The aim is to find the biaxial strain in the (0001) plane at which the in-plane stress of Sc3GaO6 (R3) reaches 3.88 GPa, within 0.80 GPa. This is determined by a series of PBEsol calculations in VASP. Within this study, a crystal can be evaluated at -2, -1, +1 and +2 % only.

A first calculation is made at -2 % and returns -7.79 GPa. The result up to this point is too low. Given that more stretching needs more tensile stress, the setting -1 % is examined next. It gives -3.83 GPa.

A linear estimate from the last two runs places the target near +0.9 %. The closest setting available is +1 %, which yields 3.68 GPa. This agrees with the target of 3.88 GPa within the tolerance, and the search ends after three runs.